At which thickness of a film with (0001) faces would the electron affinity of Al2O3 (R-3c) come to 1.75 eV, within 0.01 eV? We answered this with PBE runs in VASP. The available runs covered 6.6, 8.7, 10.9 and 13.1 Å and no other settings.

A first run at 8.7 Å gave 1.84 eV.

The result exceeded the target. To find the direction, a second run followed at 10.9 Å, which gave 1.78 eV.

Moving further in the same direction, we ran at 13.1 Å and obtained 1.75 eV.

It was within the tolerance, so the search stopped there.

For reference, the table gives every run in the order it was made.

| thickness (Å) | electron affinity (eV) |
|---|---|
| 8.7 | 1.84 |
| 10.9 | 1.78 |
| 13.1 | 1.75 |